The aim is to find, among 8 crystals of three elements, one with a bulk modulus of 98.5 GPa, within 7.0 GPa. Candidates are calculated one at a time with r2SCAN in the unnamed code. Each candidate's volume per atom, known from earlier calculations, is given in the following table.

```
candidate           volume per atom (Å³)
MgTiN2 (P3m1)                     10.891
MgCr2O4 (I4_1/amd)                10.330
In2AuSb3 (P-3m1)                  26.654
ThWB4 (Cmmm)                      11.367
HfZn2Ge (P4/mmm)                  16.067
Si3SnO8 (P2/m)                     8.788
VMoGe4 (Cmme)                     14.773
NaAsSe2 (R-3m)                    23.049
```

Among crystals of three elements, a larger volume per atom has mostly gone with a lower bulk modulus in earlier results. The search uses this as a guide.

The search begins with ThWB4, which gives 235.5 GPa. Too high. Next comes NaAsSe2, whose volume per atom is larger at 23.049 Å³, and it gives 45.4 GPa. Too low. Next comes HfZn2Ge, whose volume per atom is smaller at 16.067 Å³, and it gives 115.0 GPa. Across three runs, the search did not find the wanted crystal. Going by the results and the guiding rule, its volume per atom ought to be between 16.067 Å³ and 23.049 Å³. None of the untried candidates is in that range. The closest result came from HfZn2Ge, at 115.0 GPa.